Finding the biaxial strain in the (001) plane that gives MgZnO2 (Cmmm) the wanted volume per atom

What we want is the biaxial strain in the (001) plane at which MgZnO2 (Cmmm) has a volume per atom of 12.65 Å³, give or take 0.02 Å³. To find it, we run PBE+D3 calculations in SIESTA. The runs available to us cover -1.6, -0.8, 0, +0.8 and +1.6 %, and nothing in between.

Our first run is at +0.8 %, and it returns 12.84 Å³. We are too high at this point. The physics helps here: stretching a crystal usually gives it more volume. So we move to 0 %, and that gives 12.73 Å³.

From a linear estimate based on the last two runs, the target should be near -0.58 %, so the next run is at -0.8 %, the nearest available, giving 12.64 Å³. So we are within the tolerance of the target and can stop here.